Here the aim was an ionisation energy of 6.03 eV, within 0.06 eV, among 9 single layers. Each candidate was calculated in turn at the optB88-vdW level in SIESTA 5.4.2. Structural relaxation had been carried out beforehand with PBE+D3(BJ).

As a starting point, the following table gives the band gap of each candidate from earlier calculations.

| candidate | band gap (eV) |
|---|---|
| SnP2S6 | 1.2 |
| SnS2 | 1.5 |
| BiSbTe3 | 0.9 |
| Hg2GeO4 | 2.6 |
| HfS3 | 1.1 |
| BiSbTeSe2 | 1.0 |
| MoSeS | 1.6 |
| WMo2S6 | 1.7 |
| Pt2Se3S | 0.2 |

For single layers, earlier results indicate that the ionisation energy is mostly higher where the band gap is larger. This served as a guide in the search. We began with SnP2S6, whose ionisation energy comes out as 6.15 eV. With the value above the target, we turned to BiSbTeSe2, whose band gap is smaller at 1.0 eV, giving 5.79 eV. From the last two results, a straight line meets the target at a band gap of roughly 1.1 eV. Among those left, HfS3 is nearest with 1.1 eV, and its result is 5.99 eV. No other candidates were needed, because this crystal meets the target of 6.03 eV within the tolerance.